Using PBE in FLEUR MaX-R8.1, the effective hole mass is calculated for one candidate after another, in order to find which of 11 crystals with the rock-salt structure reaches 1.71 mₑ within 0.04 mₑ. The geometries used here come from a relaxation carried out beforehand with r2SCAN.

The band gap of each candidate is known from earlier calculations and is listed below.

| candidate | band gap (eV) |
|---|---|
| LiI | 4.292 |
| NaBr | 4.217 |
| TlCl | 2.407 |
| SrSe | 2.233 |
| LiBr | 5.040 |
| MgO | 4.854 |
| KCl | 5.194 |
| KBr | 4.425 |
| PbS | 0.438 |
| SrO | 3.318 |
| RbBr | 4.285 |

The choice is guided by earlier results for crystals with the rock-salt structure: where the band gap is larger, the effective hole mass is mostly larger as well. For LiBr, the first candidate, the calculation gives 1.07 mₑ. The result lies below the target. The next choice is therefore KCl, whose band gap of 5.194 eV is larger. Its result is 1.69 mₑ. This crystal is therefore the one sought, and the search ends.